# Choosing biaxial strain in the (001) plane to set the in-plane stress of Sc3InN (Pm-3m)

At which biaxial strain in the (001) plane does the in-plane stress of Sc3InN (Pm-3m) reach 2.14 GPa, within 0.20 GPa? I answer this with PET-OMat-S calculations in UPET. Available settings: -1, -0.5, +0.5 and +1 %. Calculations at other settings are not possible.

I start at +0.5 % and obtain 1.13 GPa. So far the result is too low. Because more stretching needs more tensile stress, the next run used +1 %. It gives 2.21 GPa. That is within the tolerance, so the search ends here.